For Sc4AlIn2N7 (R3m), the goal is a uniaxial stress of -5.211 GPa, with a tolerance of 0.500 GPa. The setting to vary is the strain along [0001] under uniaxial stress, and each run is a PBE calculation in VASP. The available runs cover -1.5, -0.75, +0.75 and +1.5 % and nothing in between.

We start at -0.75 % and obtain -2.697 GPa. So far the result is too high, and more stretching needs more tensile stress. That points the search toward -1.5 %, where the value becomes -5.396 GPa. This lies close enough to the target to end the search.